We search 13 crystals that contain vanadium for a crystal whose formation energy is 0.1902 eV/atom to within 0.0300 eV/atom. Each candidate is calculated separately with MACE-MPA-0, using MACE 0.3.16. From earlier calculations we already know the volume per atom of every candidate, as the following table shows.

\begin{tabular}{lrr}
\hline
candidate & structure & volume per atom (Å³) \\
\hline
ZrV2Si2 & I4/mmm & 15.230 \\
Ta2NbVC4 & P4/mmm & 10.760 \\
V3B4 & Immm & 8.612 \\
VRuN & I-4m2 & 10.829 \\
VGaGeC & P3m1 & 15.417 \\
HfVAl2Sb2 & F222 & 19.225 \\
VW2N3 & Immm & 9.801 \\
V3Ge2Sn2C3 & P3m1 & 16.463 \\
VRuGe2 & Heusler & 14.190 \\
Zr3V & Fm-3m & 20.771 \\
VWC2 & P-4m2 & 11.758 \\
VWCN & Pmm2 & 9.610 \\
VGe3S8 & Immm & 19.655 \\
\hline
\end{tabular}

For crystals that contain vanadium, earlier results suggest that the formation energy is mostly higher where the volume per atom is larger. We use this as a guide.

The search begins with HfVAl2Sb2, for which the formation energy is −0.0977 eV/atom. Since the result is below the target, the next candidate should have a larger volume per atom. We choose Zr3V (20.771 Å³), which gives 0.1712 eV/atom. This crystal meets the target within the tolerance, and no further candidates need to be checked.